# Tuning the minimum direct gap of Ga4SeS3 (P3m1) through the strain along [1-100] under uniaxial stress

For Ga4SeS3 (P3m1), we look for the strain along [1-100] under uniaxial stress that brings the minimum direct gap to 1.048 eV, allowing a tolerance of 0.020 eV. Each run is an LDA calculation in SIESTA. The crystal structures used here had been relaxed beforehand with PBE+D3(BJ). The settings open to us are limited to -2.4, -1.2, 0, +1.2 and +2.4 %, so only these can be considered.

We start with 0 % and obtain 1.169 eV.

The result exceeds the target, and we do not yet know which way to go. So we try -2.4 %, where the value is 1.370 eV.

A straight line through the last two runs reaches the target at about +1.4 %. The nearest setting available is +1.2 %, which gives 1.054 eV.

This is within the tolerance, so the search ends here.